## Screening crystals of three elements by density

Among 10 crystals of three elements, which one reaches a density of 4.328 g/cm³, within 0.200 g/cm³? We calculate the density with PBE in VASP 6.6.1, candidate by candidate. We already know the mean atomic mass of every candidate. It is listed below:

```
candidate,structure,mean atomic mass (u)
Au3PtSn,Pm-3m,180.9
ZnBe3Te4,P-43m,75.4
K2HBr,P-6m2,39.8
LaNbO,P4mm,82.6
MgCd5Te6,P3m1,112.7
BeCd2Te3,P-3m1,102.8
ZnH4O3,P-6m2,14.7
LaTiH3,P4/mmm,38.0
Al4CoRu3,Im-3m,58.8
SrHgN,P4/mmm,100.7
```

Earlier results on crystals of three elements help here. Where the mean atomic mass is higher, the density is mostly higher. The next candidate is chosen on this basis.

1. First candidate: ZnBe3Te4, with a density of 5.229 g/cm³.
2. The result is too high. Al4CoRu3 has a lower mean atomic mass, namely 58.8 u. It comes out at 7.425 g/cm³.
3. The result for Al4CoRu3 moved away from the target, against the rule of thumb. So the mean atomic mass is not all that counts. The search continues. We are above the target. We pick a crystal with a lower mean atomic mass. That is LaTiH3, with 38.0 u, and it gives 4.427 g/cm³.

That crystal meets the target of 4.328 g/cm³. The search ends after three runs.